Which of 8 films that contain gallium has a surface energy of 0.37 J/m², within 0.06 J/m²? The surface energy is calculated with MACE-MPA-0 in MACE for one candidate at a time.

Previous calculations provide the mean nearest-neighbour distance for all candidates.

| candidate | crystal structure | film | mean nearest-neighbour distance (Å) |
|---|---|---|---|
| Ga3In2As5(100) | Imm2 | 8.4 Å | 2.515 |
| Al3GaPN3(11-20) | P3m1 | 8.2 Å | 1.934 |
| AlGaO3(100) | C2/m | 17.3 Å | 1.861 |
| GaAlN2(100) | Pmn2_1 | 4.7 Å | 1.850 |
| Ga3SbAsP(11-20) | P3m1 | 4.1 Å | 2.429 |
| GaInSb2(11-20) | R3m | 4.5 Å | 2.694 |
| GaIn2Sb2As(010) | Imm2 | 6.6 Å | 2.674 |
| MnGaCo2(110) | Heusler | 8.1 Å | 2.455 |

Since earlier results for films that contain gallium mostly pair a larger mean nearest-neighbour distance with a lower surface energy, the candidates are chosen accordingly. AlGaO3(100) is taken first, with a result of 0.63 J/m². The value exceeds the target, so the search moves to a larger mean nearest-neighbour distance, taking Al3GaPN3(11-20) (1.934 Å). Its result is 1.06 J/m². Contrary to the rule of thumb, the result for Al3GaPN3(11-20) moved away from the target. The mean nearest-neighbour distance does not settle the matter, so further candidates follow. Since the value is too high, MnGaCo2(110) is chosen next for its larger mean nearest-neighbour distance of 2.455 Å. It yields 1.98 J/m². Against the rule of thumb, MnGaCo2(110) moved the value away from the target. The mean nearest-neighbour distance alone does not decide the result, and the search continues. Since the value is too high, GaInSb2(11-20) is chosen next for its larger mean nearest-neighbour distance of 2.694 Å. It yields 0.34 J/m². It is thus the crystal that was looked for.